The target is an electronic permittivity of 8.43 for Sc2InN3 (P-3m1), with a tolerance of 0.01. The biaxial strain in the (10-10) plane is varied between runs, each calculated with r2SCAN+D3(BJ) in the unnamed code. The geometries on which these values rest were obtained by relaxation with r2SCAN. At settings other than -2, -1, 0, +1 and +2 %, no runs could be done.

The first run, at 0 %, gives 8.48. The result exceeds the target, and one run alone does not show which way the setting should change. A second run at +1 % gives 8.53. Drawing a straight line through the two most recent results gives an estimate of about -1.0 %. At the nearest available setting, -1 %, the value is 8.43. The deviation from the target is now within the tolerance, and the search is concluded.